# Finding a prescribed Debye temperature within crystals of space group P-4m2

The task is to find, among 11 crystals of space group P-4m2, a crystal whose Debye temperature is 326 K, with a tolerance of 20 K. Each candidate is calculated in turn using PET-MAD-S 1.6 in UPET 0.3.1. The table below gives the mean atomic mass of each candidate, which is known in advance.

```
candidate   mean atomic mass (u)
ZrTiPd2Sn2                  98.2
TaSiC2                      58.3
Ba2Hf2H3N3                  67.7
ScInN2                      46.9
TiVC2                       30.7
In2AsP                      83.9
ScAlN2                      25.0
SiSn2Pb                    118.2
MoSiC2                      37.0
Hg4Te3Se                   158.0
NbV5Sn2                     73.1
```

Since earlier results for crystals of space group P-4m2 show the Debye temperature mostly to be lower when the mean atomic mass is higher, the candidates are chosen with this in mind.

The first candidate is In2AsP, whose Debye temperature comes out as 253 K. Since the value falls short of the target, the next candidate should have a lower mean atomic mass. This is Ba2Hf2H3N3, at 67.7 u, which yields 399 K. From the last two results, a straight line suggests a mean atomic mass of about 75.8 u. The remaining candidate closest to this is NbV5Sn2 (73.1 u), giving 331 K. This crystal is therefore the one we were looking for, and no further candidates need checking.